Among 10 sheets that contain tellurium, we look for one whose electron affinity is 2.9 eV, allowing 0.1 eV. Each candidate's electron affinity is calculated in turn using PBE0@PBE in GPAW. The crystal structures had been relaxed beforehand with a different method, r2SCAN+D3(BJ).

The following table gives the band gap of every candidate, as found in earlier calculations.

```
candidate             form  band gap (eV)
Bi5SbTe9          2 layers          1.436
Ga4TeSe3          2 layers          2.662
Bi2Sb2Te5S    single layer          1.665
Bi3SbTe6      single layer          1.914
In2Te5            2 layers          2.168
BiSb3Te6          2 layers          1.303
GaTe          single layer          2.775
BiSb3Te3Se3       2 layers          1.181
Bi2Sb4Te3Se6  single layer          1.782
Ga5InTe6          2 layers          2.181
```

Earlier results for sheets that contain tellurium show that those with a larger band gap mostly have a smaller electron affinity, and we use this to guide the choice of the next candidate.

The first candidate is Bi2Sb4Te3Se6, whose electron affinity comes out at 4.2 eV. Since the result is above the target, we turn to a crystal with a larger band gap, namely GaTe (2.775 eV). It gives 2.9 eV. The search is thus finished after two runs, since this crystal is the one we set out to find.